Which of 12 crystals that contain zinc has an effective electron mass of 0.41 mₑ, within 0.01 mₑ? The effective electron mass is calculated for one candidate at a time, with r2SCAN in the unnamed plane-wave code. The band gap of each candidate, known from earlier calculations, is listed in the following table.

```
candidate          band gap (eV)
Zn6TeSe5 (P3m1)              1.0
MgZn5Se6 (Pmm2)              2.0
Mg4Zn3O7 (C2/m)              3.0
ZnCd2Hg2S5 (Cm)              0.9
Zn4TeSe2S (I-42m)            1.9
ZnCdHgSe3 (Imm2)             0.5
Zn6SnO8 (Fm-3m)              1.7
Mg2ZnCdO4 (Pm)               1.7
ScZnAlO4 (Imma)              4.0
ZnCdHgS3 (Imm2)              1.1
ZnBeGe2N4 (I-4)              2.9
CaZnSi2O6 (C2/c)             5.0
```

Among crystals that contain zinc, a larger band gap has mostly been found together with a larger effective electron mass in earlier results, and the selection was guided accordingly.

The calculation for the first candidate, Mg2ZnCdO4, yields 0.29 mₑ. With the result too low, Mg4Zn3O7 is taken next, as its band gap of 3.0 eV is larger. It gives 0.31 mₑ. Since the value is too low, a candidate with a larger band gap is chosen. ScZnAlO4 (4.0 eV) gives 0.39 mₑ. A crystal with a larger band gap is required, as the last value is too low. CaZnSi2O6, whose band gap is 5.0 eV, yields 0.42 mₑ. The target 0.41 mₑ is thereby met, so this crystal was taken as the one looked for.